# Search among crystals that contain potassium for a target band gap

We search 9 crystals that contain potassium for a band gap of 6.360 eV within 0.200 eV. The band gap of each candidate is calculated separately with WC in GPAW. The geometries used here come from an earlier relaxation with PBEsol. The candidates and their known mean atomic masses are listed below.

```
candidate           mean atomic mass (u)
KInS2 (R-3m)                          55
KYHf2S6 (Amm2)                        68
K2PtF4 (I4/mmm)                       50
KF (rock salt)                        29
K2Al2Sb2O7 (P-3m1)                    38
KYCu10 (P6/mmm)                       64
K2BrCl (C2/m)                         48
K2ReCl6 (Fm-3m)                       53
RbKS3 (Cmc2_1)                        44
```

Earlier results for crystals that contain potassium show that those with a higher mean atomic mass mostly have a smaller band gap. This guides the choice among the candidates.

Starting with K2PtF4, the result is 0.000 eV. The result is below the target. A lower mean atomic mass is chosen next: KF, with 29 u, which gives 6.267 eV. The crystal therefore meets the target. No further candidates were examined.